Which of 14 films that contain iron has a net spin moment per atom of 0.634 μB, within 0.040 μB? The net spin moment per atom is calculated for one candidate at a time with PBEsol in GPAW. Known values of density of states near the Fermi level, from earlier calculations, are collected in the table below for all candidates.

| candidate | crystal structure | film | DOS within 0.2 eV of the Fermi level (states/eV per atom) |
|---|---|---|---|
| CaMnFeAs2(100) | I-4m2 | 5.7 Å | 0.725 |
| FeCu(110) | P4/mmm | 5.2 Å | 1.062 |
| Fe3NiP2(100) | Pmn2_1 | 3.5 Å | 0.882 |
| FeNi(110) | P4/mmm | 3.4 Å | 1.354 |
| FeNi2(110) | – | 7 Å, Fe at the surface | 1.399 |
| Fe2B(100) | I4/mcm | 7.5 Å | 0.934 |
| FeNiB2(010) | – | 7 Å, Fe at the surface | 0.592 |
| Fe2O3(10-11) | R-3c | 5.8 Å | 0.773 |
| FeCoPd(110) | I4mm | 9.7 Å | 1.063 |
| MgFeCuMo(110) | P4mm | 3.7 Å | 0.660 |
| MnFe(110) | CsCl type | 5.9 Å | 1.518 |
| MnFeNi2(110) | Pmmm | 8.1 Å | 1.260 |
| Fe3Co(110) | P4/mmm | 7.9 Å | 0.824 |
| FePt(110) | – | 8 Å, Fe at the surface | 1.107 |

Earlier results for films that contain iron show that those with a higher density of states near the Fermi level mostly also have a larger net spin moment per atom. This guides the choice of candidates.

Starting with CaMnFeAs2(100), the calculation gives 0.903 μB. The next candidate, FeNiB2(010), has a lower density of states near the Fermi level (0.592 states/eV per atom), as the last result was too high. It gives 0.290 μB. Linear estimate from the last two results: a density of states near the Fermi level of about 0.667 states/eV per atom. Nearest among those left is MgFeCuMo(110) with 0.660 states/eV per atom. Its result is 0.659 μB. Since the result falls within the tolerance of the target, this crystal is the answer and the search ends.